**Finding the share of Bi replaced by Sb that gives GaBi (P4/nmm) the wanted mean nearest-neighbour distance**

Using PBE in the unnamed code, we look for the share of Bi replaced by Sb at which GaBi (P4/nmm) has a mean nearest-neighbour distance of 2.830 Å, give or take 0.006 Å. The workflow supports runs at 0, 25, 50, 75 and 100 % and at no other settings.

We start at 25 %, which gives 2.905 Å. That is too high, and one run does not tell us which way to go, so we try a second run at 0 %. It gives 2.977 Å. Following a straight line through the last two runs, the target falls at about 51 %. So the next run is at 50 %, the nearest available setting, giving 2.880 Å. The linear estimate from the last two runs is about 76 %. The nearest setting we can use is 75 %, and it gives 2.849 Å. A straight line through the last two runs reaches the target at about 90 %. The nearest available setting is 100 %, which gives 2.833 Å. With that, the result is within the tolerance and the search is done.